# Selecting one of the crystals of space group Pmm2 by its Young's modulus

Which of 10 crystals of space group Pmm2 has a Young's modulus of 39 GPa, within 8 GPa? The Young's modulus is calculated for one candidate at a time with MACE-MPA-0 in MACE. Earlier calculations give the mean nearest-neighbour distance of each candidate, as listed below.

```
candidate    mean nearest-neighbour distance (Å)
Ga3InSb4                                   2.707
Ti2TaAl3Co6                                2.495
Co5PdSi5Ge                                 2.334
NiCuAg4Sb2                                 2.800
HfTiNb2N4                                  2.188
CoCu5Sn2                                   2.601
FeCo2Ni4Ag                                 2.508
AlInSbP                                    2.529
MnFeCoNi5                                  2.495
BaCaZr2O6                                  2.187
```

For crystals of space group Pmm2, earlier results suggest that the Young's modulus is mostly lower where the mean nearest-neighbour distance is larger. The choice of candidates follows this trend.

First, Co5PdSi5Ge is calculated. Its Young's modulus is 158 GPa. That is too high, so a crystal with a larger mean nearest-neighbour distance comes next: AlInSbP, whose mean nearest-neighbour distance is 2.529 Å. It gives 68 GPa. A linear estimate places the target at a mean nearest-neighbour distance of about 2.592 Å. The nearest candidate still available is CoCu5Sn2, with 2.601 Å, and its result is 106 GPa. This step, to CoCu5Sn2, went against the rule of thumb and away from the target. The mean nearest-neighbour distance is therefore not everything, and the search continues. To bring the value down, a crystal with a larger mean nearest-neighbour distance is chosen: Ga3InSb4, at 2.707 Å. It gives 60 GPa. A straight line through the last two results puts the target at a mean nearest-neighbour distance of about 2.755 Å. Among the crystals left, NiCuAg4Sb2 comes nearest, at 2.800 Å, and gives 43 GPa. That matches the target of 39 GPa, and the search stops with this crystal.